**A worked search through crystals that contain magnesium for a given minimum direct gap**

The task is to find which of 8 crystals that contain magnesium has a minimum direct gap of 7.007 eV, within 0.100 eV. For this, the minimum direct gap of one candidate after another is calculated with PBE+U, using VASP. The crystal structures used here had been relaxed beforehand with a different method, PBEsol.

The following table lists the mean atomic mass of each candidate, which is already known.

```
candidate,mean atomic mass (u)
MgSc4ZnSe8 (F-43m),64.38
Mg2Zn3CdO6 (P3m1),37.76
MgCu2SnTe4 (I-4),97.56
MgF2 (rutile),20.77
LiMgHBr2 (P2/m),38.41
MgCuHBr2 (P2/m),49.73
NaMgHBr2 (Pmmm),41.62
MgS (P6_3mc),28.18
```

Among crystals that contain magnesium, a higher mean atomic mass has mostly been found together with a smaller minimum direct gap in earlier results. The search is guided by this rule.

1. The first candidate is MgSc4ZnSe8, for which a minimum direct gap of 0.561 eV is obtained.
2. This result is too low, so a crystal with a lower mean atomic mass is chosen next: MgF2, whose mean atomic mass is 20.77 u. It gives 7.026 eV.

Since the result is close enough to the target, 7.007 eV, this crystal is taken as the answer.